## Finding the biaxial strain in the (001) plane that gives SiC (Imm2) the wanted mean nearest-neighbour distance

The aim here is to find the biaxial strain in the (001) plane at which the mean nearest-neighbour distance of SiC (Imm2) reaches 1.748 Å, within 0.003 Å. The calculations use PET-OMat-S in UPET. The settings available for the runs were -4.5, -3, -1.5 and 0 %, and no others.

The search begins at 0 %, with a result of 1.785 Å. The value so far is too high. Since stretching a crystal usually moves its atoms apart, the next setting should lie on the side that corrects this, so we try −1.5 %, which gives 1.768 Å. From the last two runs, a linear estimate gives about −3.3 %. We take the nearest available setting, −3 %, and obtain 1.750 Å. With this result inside the tolerance, we can stop the search.